**Which biaxial strain in the (0001) plane puts the band gap of ZnSe (wurtzite) where we want it**

The question is at which biaxial strain in the (0001) plane the band gap of ZnSe (wurtzite) reaches 0.942 eV, within 0.006 eV. I answered it with LDA calculations in FLEUR MaX-R8.1. Before these calculations, the structures had been relaxed with a different method, PBE. The settings available are -1, 0, +1 and +2 %. No other values can be run.

Starting at +2 %, the run gives 0.811 eV.

Too low on the first try, and that try was already at one end of the range. So the remaining candidates all lie on one side, and the next run uses +1 %, giving 0.900 eV.

We moved toward the target but didn't reach it, so I continued to -1 %, which gives 0.940 eV.

That is within the tolerance, so the search stops here.